## Searching films that contain cobalt for a given density of states near the Fermi level

Among 9 films that contain cobalt, one is wanted with a density of states near the Fermi level of 0.60 states/eV per atom, give or take 0.03 states/eV per atom. The density of states near the Fermi level comes from PBEsol calculations in VASP, run for one candidate at a time.

Earlier calculations already give the mean nearest-neighbour distance for every candidate, as listed here.

| candidate | crystal structure | film | mean nearest-neighbour distance (Å) |
|---|---|---|---|
| Al2CoNi(110) | P4/mmm | 8.0 Å | 2.417 |
| MnCo2Sb(110) | Heusler | 8.4 Å | 2.476 |
| MnFeCoO3(001) | – | 13 Å, Mn at the surface | 2.076 |
| Co2Sb(100) | P4/nmm | 5.6 Å | 2.434 |
| TaAlCo2(110) | P4/mmm | 7.9 Å | 2.487 |
| Co3RuSi4(001) | – | 9 Å, Ru at the surface | 2.300 |
| Al3CoPtIr(110) | P4mm | 6.1 Å | 2.513 |
| CoIr2(001) | C2/c | 8.6 Å | 2.570 |
| CoNi(110) | P4/mmm | 8.6 Å | 2.391 |

In earlier results for films that contain cobalt, the ones with a larger mean nearest-neighbour distance mostly had a higher density of states near the Fermi level as well. This serves as a guide for the search.

First up is Co3RuSi4(001), with a result of 0.51 states/eV per atom.

That is below the target. Next comes Al2CoNi(110), with a larger mean nearest-neighbour distance of 2.417 Å, and it gives 0.61 states/eV per atom.

This crystal is within the tolerance, and the search is complete.